A series of r2SCAN calculations with VASP was used to identify the biaxial strain in the (001) plane at which the strain normal to the plane of Si5SnC2 (Cm) comes to 0.884 %, within 0.200 %. Calculations are available only at the following settings: -3, -1.5, +1.5 and +3 %.

The first setting, −3 %, gives a value of 2.078 %. Because a crystal that is stretched in a plane usually gets thinner across it, a value that is too high indicates on which side the target lies. The next run was therefore made at +1.5 % and yielded −0.951 %.

Drawing a straight line through the two most recent runs gives an estimate of about −1.2 %. The nearest setting available is −1.5 %, which yields 0.983 %. This agrees with the target of 0.884 % within the tolerance, and the search ends after three runs.